Target: density of states near the Fermi level = 0.78 states/eV per atom ± 0.03 states/eV per atom. Candidates: 8 crystals that contain arsenic. Method: LDA in CP2K 2026.2, one candidate per run. Before the calculations reported here, each structure was relaxed using r2SCAN. Values of mean atomic mass, already known for all candidates, are as follows.

| candidate | structure | mean atomic mass (u) |
|---|---|---|
| AlBAsN | R3m | 31.7 |
| In2AsN | R3m | 79.6 |
| CsLaAs | Imm2 | 115.6 |
| KLaAs | Imm2 | 84.3 |
| CsCd4As3 | R-3m | 100.9 |
| Mg3Cu3As4 | P-43m | 56.3 |
| RbAsTe2 | P4/mbm | 103.9 |
| Zr3As | P6_3/mmc | 87.1 |

The choice is guided by earlier results for crystals that contain arsenic, in which a higher mean atomic mass was mostly accompanied by a higher density of states near the Fermi level.

The first run, on In2AsN, yields 0.15 states/eV per atom.

Too low. Next: CsLaAs, with a higher mean atomic mass (115.6 u). Result: 0.79 states/eV per atom.

The tolerance is met, and this crystal is the one looked for. The search took two runs.